Which of 12 crystals that contain cadmium has an effective hole mass of 1.86 mₑ, within 0.01 mₑ? We calculate the effective hole mass candidate by candidate with PBE in GPAW.

The following table gives the band gap of the candidates, as obtained in earlier calculations.

| candidate | band gap (eV) |
|---|---|
| MgZnCdSe3 (P3m1) | 0.978 |
| MgCd3Se2S2 (P-42m) | 1.174 |
| MgCd2HgTe4 (Cm) | 0.620 |
| Zn5CdO6 (Cm) | 0.449 |
| CdSi2SnO7 (C2) | 2.615 |
| Mg3Cd3Te2SeS3 (P31m) | 1.023 |
| ZnCd3Se4 (Cm) | 0.601 |
| Cd8Te6SeS (Pmm2) | 0.457 |
| Zn3CdTe4 (Amm2) | 0.833 |
| MnCdTe2 (P3m1) | 0.400 |
| Cd4Te3Se (Cm) | 0.430 |
| Lu2CdS4 (spinel) | 1.131 |

Among crystals that contain cadmium, a larger band gap mostly goes with a larger effective hole mass, according to earlier results. We use this to pick the next candidate.

1. The search opens with MgCd3Se2S2. Its effective hole mass is 0.34 mₑ.
2. To raise the result, we pick CdSi2SnO7, whose band gap is larger at 2.615 eV. The calculation gives 1.86 mₑ.

This crystal is the one the search looks for, and the search ends after two runs.